For Al2SeS (P-6m2), we look for the biaxial strain in the (0001) plane that brings the minimum direct gap to 2.67 eV, to within 0.01 eV, using r2SCAN+D3(BJ) calculations in GPAW. The geometries come from an earlier relaxation with PBE+D3(BJ). The available settings are limited to 0, +0.75, +1.5 and +2.25 %.

We start at +0.75 %, which gives 2.71 eV. Since the result is above the target and one run cannot show the way, the next run is at +1.5 %. It comes out at 2.67 eV. This is close enough to 2.67 eV, and the search ends.